### Finding the strain along [100] under uniaxial stress that gave TiCu (P4/nmm) a set Fermi velocity

Task: find the strain along [100] under uniaxial stress at which the Fermi velocity of TiCu (P4/nmm) reached 3.821 ×10⁵ m/s, within 0.004 ×10⁵ m/s. Calculations were run with AM05 in VASP 6.6.1. Before these runs, the structures had been relaxed using PBE. Only the settings -1.6, -0.8, 0, +0.8 and +1.6 % were available for runs.

The first run, at +0.8 %, gave 3.757 ×10⁵ m/s. Too low. With only one point the direction was not known, so a second run followed at −0.8 %, giving 3.800 ×10⁵ m/s. A linear estimate placed the target at about −1.58 %. The run was made at −1.6 % instead, as the nearest possible setting, and gave 3.820 ×10⁵ m/s. That met the target within the tolerance. The search was closed after three runs.